Using GPAW with PBEsol, we search for the pressure at which the lattice parameter c of LuPO4 (I4_1/amd) equals 5.9156 Å, allowing 0.0040 Å. Runs can be performed at 0, 3, 6 and 12 GPa, but not at any intermediate setting.

At 0 GPa, the first result is 5.9547 Å. Because pressure usually shortens the lattice parameters, a value that is too high points toward 3 GPa. That run gives 5.9343 Å.

Fitting a straight line to the last two runs gives about 5.8 GPa. Running at 6 GPa, the nearest setting, yields 5.9140 Å. The result falls within the tolerance, and no further runs are needed.